Sought is the biaxial strain in the (001) plane that brings the minimum direct gap of ZrSn2S6 (C2/m) to 1.628 eV, to within 0.010 eV, as calculated with r2SCAN+D3(BJ) in VASP. Runs can be done only at -2.25, -1.5, -0.75 and 0 %.

A first calculation at 0 % yields 1.374 eV.

Result of the first run: too low, at an extreme setting. That leaves the settings on one side only. Next: -0.75 %, which gives 1.486 eV.

The straight line through the last two points meets the target near -1.70 %. Next, then, is -1.5 %, with 1.583 eV.

Further in the same direction, at -2.25 %, the result is 1.625 eV.

At -2.25 % the result is 1.625 eV, which meets the target of 1.628 eV. That took four runs in all.